At which shear strain between [001] and [110] does the maximum zone-centre phonon frequency without LO shift of NbFeSb (half-Heusler) come to 285.1 cm⁻¹, within 0.8 cm⁻¹? Calculations with PET-OMat-S in UPET answer this. Runs are available only at the following settings: 0, +2.25, +4.5 and +6.75 %.

At +2.25 %, the starting point, the result is 273.5 cm⁻¹.

Too low so far. To find out which way to move, a second run is done at +4.5 %, with a result of 278.0 cm⁻¹.

Drawing a straight line through the last two results puts the target near +8.1 %. The closest setting on offer is +6.75 %, and it gives 284.6 cm⁻¹.

This result is close enough to the target of 285.1 cm⁻¹, and the search stops after three runs.